This search asks which of 12 crystals that contain magnesium has a volume per atom of 10.48 Å³, within 0.70 Å³. We calculate the volume per atom with PET-OMat-S in UPET, one candidate at a time.

The following table gives the known mean atomic mass for all candidates.

| candidate | mean atomic mass (u) |
|---|---|
| CaMg2N2 (P-3m1) | 23.34 |
| MgMnO2 (P2_1/m) | 27.81 |
| CaMgHN (Imma) | 19.85 |
| Mg4As2Te (P-6m2) | 53.52 |
| Mg3Mn2CdO6 (Cm) | 32.60 |
| Mg3ZnN (Pm-3m) | 30.46 |
| MgZrAl2O6 (R32) | 26.55 |
| Mg2ZnO3 (P-3m1) | 27.00 |
| Mg5CdSe6 (Cm) | 58.98 |
| Sr2MgOsO6 (Fm-3m) | 48.58 |
| LaMg3 (Fm-3m) | 52.96 |
| Mg2SeS (Cm) | 39.91 |

Earlier results for crystals that contain magnesium show that those with a higher mean atomic mass mostly have a larger volume per atom. This guides the choice among the candidates.

Mg3Mn2CdO6 comes first and gives a volume per atom of 13.56 Å³.

Since the value is too high, we move to a lower mean atomic mass and calculate Mg2ZnO3 (27.00 u), which yields 9.83 Å³.

That matches the target of 10.48 Å³ within the tolerance, and the search ends after two runs.